Which of 11 crystals that contain chlorine has a band gap of 1.348 eV, within 0.050 eV? This was determined by calculating the band gap of one candidate at a time in SIESTA with vdW-DF-cx. Earlier calculations provide volume per atom for all candidates, as summarised below.

```json
[
  {"candidate": "AlCuAsCl", "structure": "R3m", "volume per atom (Å³)": 22.0},
  {"candidate": "TiBr3Cl", "structure": "P2", "volume per atom (Å³)": 28.1},
  {"candidate": "TiCl4", "structure": "P2/c", "volume per atom (Å³)": 24.7},
  {"candidate": "SnCl4", "structure": "P2/c", "volume per atom (Å³)": 26.9},
  {"candidate": "CrCl3", "structure": "R-3", "volume per atom (Å³)": 21.6},
  {"candidate": "KPbCl3", "structure": "cubic perovskite", "volume per atom (Å³)": 34.7},
  {"candidate": "Ti3SnN4Cl4", "structure": "Cmm2", "volume per atom (Å³)": 17.5},
  {"candidate": "NiCl2", "structure": "fluorite", "volume per atom (Å³)": 18.2},
  {"candidate": "NiCl2", "structure": "CdI2 type", "volume per atom (Å³)": 19.1},
  {"candidate": "CaTiCl2O2", "structure": "Pmm2", "volume per atom (Å³)": 18.5},
  {"candidate": "Cs2InAgCl6", "structure": "Fm-3m", "volume per atom (Å³)": 28.8}
]
```

Previous results on crystals that contain chlorine were used as a guide. For these, a larger volume per atom has mostly been accompanied by a larger band gap.

The search begins with Ti3SnN4Cl4. Its band gap comes out as 1.144 eV. This is too low, so a crystal with a larger volume per atom is taken next: NiCl2 (CdI2 type), with a volume per atom of 19.1 Å³. It gives 0.794 eV. Contrary to the rule of thumb, NiCl2 (CdI2 type) moved the result away from the target. Volume per atom alone does not decide the outcome, and the search goes on. As the result is below the target, AlCuAsCl was chosen next for its larger volume per atom (22.0 Å³). This gives 1.365 eV. The result lies within tolerance, so this is the crystal being searched for.